Which of 16 crystals that contain nickel has a density of 10.12 g/cm³, within 0.30 g/cm³? The density is calculated for one candidate at a time, with SevenNet-l3i5 in SevenNet. The candidates and their known values of the mean atomic mass are given below.

```
candidate,structure,mean atomic mass (u)
MnFe2Ni7Pd2,Pmm2,65.86
Ni2PtSn,Heusler,107.79
CoNiPt2Si4,Pm,77.52
MnAl5Co2NiPt,Pm,56.15
Ga4NiCu4Ir,P4mm,78.40
Ni2Pd3PtSi3,Amm2,79.55
Ni2AsPS2,P2_1,47.90
MgMn2Ni4Si,R-3m,49.63
Fe2NiSn,F-43m,72.27
LaAl2Ni,Cmmm,62.89
CoNi2Cu,F-43m,59.97
InNi2Bi,Pmn2_1,110.30
In2NiSn,P3m1,101.76
Ni2Cu3,I4/mmm,61.60
FeNi4Pt2,R-3m,97.25
MnFe2Ni3,P2/m,57.12
```

Earlier results for crystals that contain nickel show that those with a higher mean atomic mass mostly have a higher density. This guides the choice of candidates.

The first candidate is MnAl5Co2NiPt, and its density comes out as 7.41 g/cm³.

Since the value is too low, we turn to Ga4NiCu4Ir, with a higher mean atomic mass of 78.40 u. The result is 9.78 g/cm³.

A linear estimate from the last two results places the target near a mean atomic mass of 81.59 u. The closest remaining candidate is Ni2Pd3PtSi3 (79.55 u), which yields 9.85 g/cm³.

With this result, the search has found its crystal after three runs.